Searching crystals that contain bismuth for a chosen mean nearest-neighbour distance

Here the question is which of 12 crystals that contain bismuth reaches a mean nearest-neighbour distance of 2.1384 Å, within 0.0500 Å. The candidates are calculated with r2SCAN in VASP, one at a time. The mean atomic mass is already known for every candidate and is listed in the table below.

| candidate | structure | mean atomic mass (u) |
|---|---|---|
| BiO2 | I4_1/amd | 80.3 |
| Ga6Bi5Sb | Pmm2 | 132.1 |
| InPd6BBi | P-6 | 108.1 |
| Rb3Bi | Fm-3m | 116.3 |
| Zr2AlRh4Bi | R-3m | 103.8 |
| GdBi | rock salt | 183.1 |
| Ni6Ag2BiSb | Pmm2 | 89.9 |
| LiBiF6 | R-3 | 41.2 |
| AlPb2BiO6 | Fm-3m | 74.6 |
| BiSbSe3 | R3m | 113.5 |
| Bi5Sb3 | R3m | 176.3 |
| NiBiO3 | R3m | 63.1 |

In earlier results for crystals that contain bismuth, the mean atomic mass and the mean nearest-neighbour distance have mostly risen together, so that a higher mean atomic mass usually means a larger mean nearest-neighbour distance. We follow this pattern when choosing the next candidate.

First we calculate GdBi and obtain 3.1895 Å. This is above the target. A lower mean atomic mass should help. Zr2AlRh4Bi has a mean atomic mass of 103.8 u, and its result is 2.6435 Å. This is too high, so a crystal with a lower mean atomic mass comes next: AlPb2BiO6, with 74.6 u. It gives 2.1143 Å. This matches the target within the tolerance, so this crystal is the one we were looking for.